# Biaxial strain in the (001) plane as a control on the volume per atom of Ga2AsP (P-4m2)

Using PBE in GPAW, we searched for the biaxial strain in the (001) plane giving a volume per atom of 21.9 Å³ for Ga2AsP (P-4m2), to within 0.1 Å³. The available runs covered -3, -2, -1 and 0 % and no other settings.

We started at −1 %, which gave 22.3 Å³. Because stretching a crystal usually gives it more volume, and the value so far was too high, we moved to −2 %. It gave 22.1 Å³. A straight line through the last two runs reached the target at about −3.0 %. The nearest available setting was −3 %, which gave 21.8 Å³. This met the target of 21.9 Å³ within the tolerance after three runs in total.